Adjusting the pressure to set the lattice parameter c of SrSnO3 (Imma)

Calculations at the WC level in SIESTA 5.4.2 were used to locate the pressure at which SrSnO3 (Imma) attains a lattice parameter c of 5.775 Å, to within 0.004 Å. Runs can be carried out only at 0, 2.5, 5, 7.5 and 10 GPa, with no intermediate settings.

We began at 0 GPa, which yields 5.821 Å. So far the value is too high. It is known that pressure usually shortens the lattice parameters, and the search therefore continues with 2.5 GPa, for which we obtain 5.796 Å.

The linear estimate based on the last two runs is about 4.6 GPa, and the closest setting that can be used, 5 GPa, gives 5.775 Å. The result lies close enough to 5.775 Å to fall within the tolerance, and no further runs are needed.